## Screening crystals of space group P-3m1 by mean nearest-neighbour distance

The task is to pick from 15 crystals of space group P-3m1 the one whose mean nearest-neighbour distance is 2.2312 Å, to within 0.0300 Å. Each candidate in turn is calculated with PBE, using VASP 6.6.1. We already have the mean atomic mass for all candidates. The table lists it.

| candidate | mean atomic mass (u) |
|---|---|
| Ca3Zr2HfO9 | 42 |
| LiNiSn2 | 76 |
| ScGaAu2Se4 | 103 |
| Hf4Ru2BN | 118 |
| ZrHf2Se6 | 102 |
| ZrNb2N3 | 53 |
| Al2Co | 38 |
| HfSiO4 | 45 |
| K3ScV2O8 | 28 |
| Al3RhRu2 | 64 |
| ScAlN2 | 25 |
| LuAlO3 | 50 |
| YNbTe2 | 109 |
| Zr3HfMo2N6 | 61 |
| MnCdSe2 | 81 |

Earlier results for crystals of space group P-3m1 link the two properties: a higher mean atomic mass usually means a larger mean nearest-neighbour distance. We use this to choose. We start with Al3RhRu2, which gives 2.5945 Å. This lies above the target. We move to a lower mean atomic mass and pick K3ScV2O8 (28 u). It gives 1.9693 Å. The last two results, joined by a straight line, point to a mean atomic mass of about 43 u. Nearest among the remaining crystals is Ca3Zr2HfO9, with 42 u. Its result is 2.1724 Å. Assuming a straight line through the last two results, the target lies at a mean atomic mass of about 46 u. We pick HfSiO4, whose mean atomic mass of 45 u is closest, and get 1.7483 Å. With HfSiO4, the value moved away from the target. So the mean atomic mass does not settle the result by itself. We keep searching. Since the value is too low, the next candidate has a higher mean atomic mass. That is Zr3HfMo2N6, with 61 u. Its result is 2.2497 Å. This is the crystal we looked for.